Screening films that contain nickel for a given minimum direct gap

The search covers 8 films that contain nickel, with the goal of a minimum direct gap of 1.308 eV to within 0.040 eV. Candidates are calculated one by one with PBEsol as implemented in the unnamed code.

From earlier calculations, the mean nearest-neighbour distance is known for every candidate. The values are shown below.

| candidate | crystal structure | film | mean nearest-neighbour distance (Å) |
|---|---|---|---|
| LaNiBi(110) | half-Heusler | 9.4 Å | 2.6365 |
| BaNiO3(11-20) | P6_3mc | 5.6 Å | 1.9978 |
| BaNiF6(11-20) | R-3m | 11.0 Å | 1.9021 |
| Y2ZnNiO6(11-20) | R-3 | 10.9 Å | 1.9408 |
| TiNiGe(110) | half-Heusler | 11.9 Å | 2.3762 |
| NiP2(001) | Pa-3 | 5.4 Å | 2.1343 |
| MgNiO3(0001) | R-3 | 9.0 Å | 1.8818 |
| SrNiO3(10-10) | P6_3mc | 13.9 Å | 1.9983 |

For films that contain nickel, earlier results show a general trend: where the mean nearest-neighbour distance is larger, the minimum direct gap is mostly smaller. This trend guides the choice. The calculation for LaNiBi(110), the first candidate, gives 0.388 eV. The result lies below the target, so the search turns to NiP2(001), whose mean nearest-neighbour distance of 2.1343 Å is smaller. Its calculated value is 0.431 eV. Because the last result is too low, the search moves to a crystal with a smaller mean nearest-neighbour distance, namely MgNiO3(0001) (1.8818 Å). The result is 1.268 eV. That result is within the tolerance, so this is the crystal that was sought.